Target effective hole mass for HfSi5N8 (Pm): search over the biaxial strain in the (001) plane

The aim is to find the biaxial strain in the (001) plane at which HfSi5N8 (Pm) has an effective hole mass of 1.104 mₑ, to within 0.004 mₑ. Calculations use PBEsol in VASP 6.6.1. Only the settings 0, +1.2, +2.4 and +3.6 % can be used.

The search begins at 0 %, which gives 1.179 mₑ.

The first run used a setting at one end of the range. Its result was too high. Only settings on one side remain, so the next run uses +2.4 %. It gives 1.103 mₑ.

This is within the tolerance, so the search ends.